# Pressure as a control on the lattice parameter a of InAgPBr (P2/m)

We ask at which pressure the lattice parameter a of InAgPBr (P2/m) reaches 6.7985 Å, within 0.0100 Å, and answer this with calculations using r2SCAN in the unnamed plane-wave code. We restrict the runs to 0, 1.5, 3 and 6 GPa, and no intermediate settings are computed.

The first run, at 1.5 GPa, gives 6.9288 Å. The current result is too high, and pressure usually shortens the lattice parameters. The next run therefore uses 6 GPa and yields 6.7928 Å. This meets the target of 6.7985 Å within the tolerance, so no further runs are needed.